The question here is at which biaxial strain in the (0001) plane the minimum optical phonon frequency of Mg2ScSe3F (P-6m2) reaches 79.2 cm⁻¹, within 0.7 cm⁻¹. Calculations with PBEsol in VASP answer it. Keep in mind that we can only run the calculations at -3, -1.5, 0, +1.5 and +3 %, so the answer has to be one of those settings.

The first run, at 0 %, gives 87.0 cm⁻¹.

This is above the target. With only one point it is not clear in which direction to move, so I tried +1.5 % next, which gives 83.4 cm⁻¹.

If the value changed linearly, the target would be reached near +3.3 %. So the next run is at +3 %, the nearest setting available, giving 79.5 cm⁻¹.

That is close enough to 79.2 cm⁻¹, so no further runs were needed.